# The biaxial strain in the (0001) plane at which Al2AsP (R3m) reaches a target in-plane stress

At which biaxial strain in the (0001) plane does the in-plane stress of Al2AsP (R3m) come to 3.532 GPa? We accept results within 0.400 GPa. The calculations use PET-OMat-S in UPET. The runs are limited to -3, -1.5, +1.5 and +3 %.

We begin with a run at +1.5 %. It gives 2.381 GPa. The result was too low, so the setting had to change. From physics, more stretching needs more tensile stress. This points to +3 %, which gave 4.553 GPa. The search ends without a match. The target is 3.532 GPa. The results for +1.5 % and +3 % lie on either side of it, but neither is close enough. The best is +3 %, which gave 4.553 GPa. Linear interpolation puts the target at about +2.3 %.